**A crystal with a chosen band gap among crystals that contain magnesium**

The task in this entry is to find, among 12 crystals that contain magnesium, one whose band gap is 1.4 eV within 0.2 eV. Each candidate is calculated separately with PBEsol in VASP 6.6.1.

The mean nearest-neighbour distance of each candidate is known from earlier calculations and is listed below.

\begin{tabular}{lr}
\hline
candidate & mean nearest-neighbour distance (Å) \\
\hline
MgInSb (half-Heusler) & 3.0360 \\
CaMgCdSb2 (P3m1) & 2.9262 \\
Sr3CaMg8 (P3m1) & 3.3041 \\
Mg3Ag5 (C222) & 2.8139 \\
MgZnCd3O5 (Cm) & 2.0367 \\
MgCd4S5 (I-4) & 2.4857 \\
MgZrCdGeO6 (R3) & 1.9695 \\
Mg2Zn3O5 (I-4m2) & 1.9721 \\
CaLi2MgAsPO8 (P3) & 1.7591 \\
CaMgMo2Se8 (I-4) & 2.4181 \\
Mg2ZnGeO4 (P4/mmm) & 2.1895 \\
CsRbMg2F6 (P4/mmm) & 2.2149 \\
\hline
\end{tabular}

The choice is guided by a trend seen earlier for crystals that contain magnesium. Where the mean nearest-neighbour distance is larger, the band gap is mostly smaller. Beginning with Mg2ZnGeO4, I get 0.0 eV. The result stays under the target, so the next candidate should have a smaller mean nearest-neighbour distance. For MgZrCdGeO6, with 1.9695 Å, I get 3.1 eV. Drawing a straight line through the two latest results, I expect the target at a mean nearest-neighbour distance of roughly 2.0901 Å. Among those left, MgZnCd3O5, at 2.0367 Å, is nearest, and I obtain 0.2 eV. The value falls short of the target. Next comes Mg2Zn3O5, with a smaller mean nearest-neighbour distance of 1.9721 Å, and it gives 1.3 eV. With this result the crystal matches the target, and I stop.